# Finding a target volume per atom among crystals with the Heusler structure

The target is a volume per atom of 17.8 Å³, with a tolerance of 0.2 Å³. The candidates are 11 crystals with the Heusler structure. The volume per atom comes from PBEsol calculations in Quantum ESPRESSO 7.5, one crystal at a time.

Known values of mean atomic mass for the candidates:

| candidate | mean atomic mass (u) |
|---|---|
| MnNi2Sb | 73.5 |
| MgAlRh2 | 64.3 |
| TaGaPt2 | 160.2 |
| NbAgRu2 | 100.7 |
| ZrZnAg2 | 93.1 |
| Ag2AuSn | 132.9 |
| MgCdAg2 | 88.1 |
| VGaPt2 | 127.7 |
| TiVRu2 | 75.2 |
| Cs2HgTe | 148.5 |
| ZnCo2Ge | 64.0 |

Among crystals with the Heusler structure, those with a higher mean atomic mass mostly have a larger volume per atom. The search uses this as a guide.

Cs2HgTe is calculated first. It gives 42.3 Å³. Above the target. The search turns to ZnCo2Ge, whose mean atomic mass is 64.0 u, a lower value. Its result is 11.3 Å³. The last two points, joined by a straight line, reach the target near a mean atomic mass of 81.7 u. MgCdAg2 is the nearest candidate left (88.1 u). It gives 17.8 Å³. That is close enough to 17.8 Å³. This crystal is the one looked for.